**A crystal with the target minimum direct gap among crystals that contain titanium**

Which of these 12 crystals that contain titanium has a minimum direct gap of 2.8 eV, within 0.1 eV? I answered this with PBE+rVV10L calculations in VASP, one candidate after another. Before these calculations I relaxed the structures with PBEsol.

Each candidate is listed with its mean atomic mass, known beforehand.

```
candidate	structure	mean atomic mass (u)
La2Ti2O7	Cmc2_1	44.1
ZrTiO4	Pmc2_1	33.8
BaSrHfTiO6	Pmmm	54.7
MgTiO3	R-3	24.0
Ti2SiPbO6	P4/mmm	42.7
TiO2	Pbcn	26.6
Ti2GaTlS6	Pmm2	56.2
BaTi2PbO6	Fm-3m	53.6
ZrTiO4	Pmn2_1	33.8
HfTi3O8	P-4m2	37.5
Ba2HfTiO6	P4/mmm	59.7
MgTiBi2O6	R-3	58.6
```

For crystals that contain titanium, earlier results suggest that the minimum direct gap is mostly smaller when the mean atomic mass is higher. I pick the next candidate with this in mind.

1. For BaSrHfTiO6, the first candidate, I get 2.5 eV.
2. Too low, so I move to a lower mean atomic mass and pick BaTi2PbO6 (53.6 u). The result is 1.9 eV.
3. The result for BaTi2PbO6 moved away from the target, against the rule of thumb, so the mean atomic mass is not all that counts. I continue the search. To bring the value up I go to a lower mean atomic mass: Ti2SiPbO6 at 42.7 u gives 1.6 eV.
4. Against the rule of thumb, Ti2SiPbO6 takes the value further from the target. So the mean atomic mass is not the only factor, and the search continues. To bring the value up I go to a lower mean atomic mass: TiO2 at 26.6 u gives 2.7 eV.

That matches the target of 2.8 eV, so the search ends here after four runs.